**Searching films with (10-10) faces for a wanted maximum atomic spin moment**

The task is to find a crystal among 10 films with (10-10) faces whose maximum atomic spin moment is 3.5 μB. A deviation of 0.1 μB is allowed. We calculate one candidate after another with PBEsol in Quantum ESPRESSO 7.5. Previous calculations provide the density of states near the Fermi level for all candidates. They are listed in the following table.

| candidate | crystal structure | film | DOS within 0.2 eV of the Fermi level (states/eV per atom) |
|---|---|---|---|
| CoRh(10-10) | NiAs type | 4.5 Å | 1.308 |
| CoCu(10-10) | NiAs type | 6.4 Å | 0.951 |
| FePd(10-10) | NiAs type | 4.6 Å | 0.830 |
| VSe(10-10) | NiAs type | 15.8 Å | 1.061 |
| MnPdGe(10-10) | P-62m | 10.1 Å | 0.455 |
| CoPd(10-10) | NiAs type | 4.6 Å | 1.391 |
| Fe5Ge3Pb2(10-10) | – | 7 Å, Pb at the surface | 0.830 |
| ZrMn2(10-10) | P6_3/mmc | 12.6 Å | 1.280 |
| Hf2Mn5Pd3Ge5(10-10) | – | 10 Å, Hf at the surface | 0.695 |
| NiPt(10-10) | R-3m | 6.2 Å | 1.642 |

The choice is guided by earlier results for films with (10-10) faces. In those, the density of states near the Fermi level and the maximum atomic spin moment mostly move in opposite directions. A higher density of states near the Fermi level therefore points to a smaller maximum atomic spin moment. We start with Fe5Ge3Pb2(10-10). The result is 2.2 μB. This is too low. So we pick a crystal with a lower density of states near the Fermi level: MnPdGe(10-10), with 0.455 states/eV per atom. It gives 3.5 μB. This is the crystal we were looking for. The search stops here.